Search over share of Ta replaced by Nb for TaS2 (CdI2 type). Goal: maximum zone-centre vibration frequency = 390 cm⁻¹ within 1 cm⁻¹. Runs: r2SCAN+D3(BJ), the unnamed code. Runs are available only at 0, 25, 50, 75 and 100 %.

At 100 %: 402 cm⁻¹. Result of the first run is above the target. That run already sat at the limit of the range, so the search can only move one way. 75 % gives 396 cm⁻¹. From a linear fit to the last two runs, target near 50 %. Closest setting 50 % gives 390 cm⁻¹. The result is close enough to 390 cm⁻¹. Search ends.